Which of 12 crystals that contain copper has a mean nearest-neighbour distance of 2.56 Å, within 0.02 Å? We calculated the mean nearest-neighbour distance one candidate at a time with PBE in SIESTA. For each candidate the mean atomic mass was known beforehand, as the table shows.

```
candidate          mean atomic mass (u)
TiCu (P4/nmm)                     55.71
NaZn2CuH6 (Fm-3m)                 22.33
InCuAg2 (Pmm2)                    98.53
LiCuSi2B2 (P-3m1)                 24.71
Cu2SnBi (Pmmn)                   113.70
MgCuP (Pnma)                      39.61
CuPb2S3 (P-6)                     95.69
InCu2Au2Bi (I4mm)                140.81
Cu2AgAuSn4 (P3m1)                113.35
Cu6Pt (C2/m)                      82.34
Al2CuRu (P4/mmm)                  54.64
ZnCu2SiSe4 (I-4)                  67.06
```

For crystals that contain copper, earlier results show a larger mean nearest-neighbour distance mostly where the mean atomic mass is higher, so this trend guides the search.

For LiCuSi2B2, the first candidate, the mean nearest-neighbour distance is 2.23 Å. Too low, so a higher mean atomic mass was needed next. Cu6Pt, with a mean atomic mass of 82.34 u, yields 2.55 Å. With this the target of 2.56 Å is met within the tolerance, and this crystal is the answer.